The biaxial strain in the (100) plane required for a given volume per atom of Cu2HgI4 (I-42m)

For Cu2HgI4 (I-42m), the biaxial strain in the (100) plane is sought at which the volume per atom equals 34.994 Å³, within 0.070 Å³. Calculations with MACE-MPA-0, carried out in MACE, provide the answer. Only the settings -2.4, -1.2, 0, +1.2 and +2.4 % are accessible to calculation.

Starting at 0 %, one obtains 35.377 Å³. The next run uses -2.4 % and gives 34.593 Å³. This setting was chosen because the value so far was too high, and stretching a crystal usually gives it more volume. A straight line through the last two runs reaches the target at about -1.2 %. The nearest available setting is -1.2 %, which gives 35.006 Å³. It agrees with the target of 34.994 Å³ within the tolerance, which concludes the search.

A complete list of the runs, arranged in the order in which they were made, is given below.

```
strain (%)  volume per atom (Å³)
0                         35.377
-2.4                      34.593
-1.2                      35.006
```